At which strain along [100] under uniaxial stress does HfTiO4 (Pmmm) attain a volume per atom of 11.42 Å³, within a tolerance of 0.01 Å³? Calculations with r2SCAN in VASP are used to answer this. Calculations are available only at the following settings: -3.6, -2.4, -1.2 and 0 %.

At −2.4 %, the starting point, the calculation returns 11.38 Å³. The present value is too low. As stretching a crystal usually gives it more volume, the appropriate next setting is 0 %. The calculation at this setting gives 11.48 Å³.

A linear estimate based on the last two results places the target near −1.4 %. The run is made at the closest available setting, −1.2 %, and yields 11.43 Å³. This value agrees with the target of 11.42 Å³ within the tolerance, so no further run is required.